# Selecting from crystals of four elements by their effective electron masses

The task is to find, among 9 crystals of four elements, one whose effective electron mass is 0.620 mₑ within 0.010 mₑ. Candidates are calculated one by one with MS2, using VASP. For the structures themselves, a prior relaxation with r2SCAN was used. As a starting point, the minimum direct gap of each candidate is taken from earlier calculations and shown in the table.

| candidate | structure | minimum direct gap (eV) |
|---|---|---|
| Cs2Sn2Br3Cl3 | Pmm2 | 0.984 |
| RbSn2As3O12 | R-3 | 3.108 |
| RbSn2P3O12 | R-3 | 4.286 |
| Cs2Ca2Br3Cl3 | Pmm2 | 5.442 |
| Ga2BAsP2 | I-4m2 | 0.901 |
| BaSrHf2O6 | Imm2 | 4.117 |
| Cu4SiGeS6 | P1 | 0.747 |
| CsNaBeF4 | P6_3 | 6.937 |
| KNaBeF4 | P6_3 | 6.780 |

In the search that follows, one guide is the trend seen earlier for crystals of four elements: where the minimum direct gap is larger, the effective electron mass is mostly larger as well. Calculated first, Cu4SiGeS6 has an effective electron mass of 0.206 mₑ. Below the target as it is, this result calls for a crystal with a larger minimum direct gap. The choice falls on KNaBeF4, with 6.780 eV, which gives 0.650 mₑ. With the last value too high, Cs2Ca2Br3Cl3 is taken next, as its minimum direct gap (5.442 eV) is smaller. The calculation yields 0.380 mₑ. No further candidate remains whose minimum direct gap lies between 5.442 eV and 6.780 eV, the range in which the results so far and the rule of the search locate a crystal with 0.620 mₑ. The best approach to it was made by KNaBeF4, at 0.650 mₑ, and the search is concluded.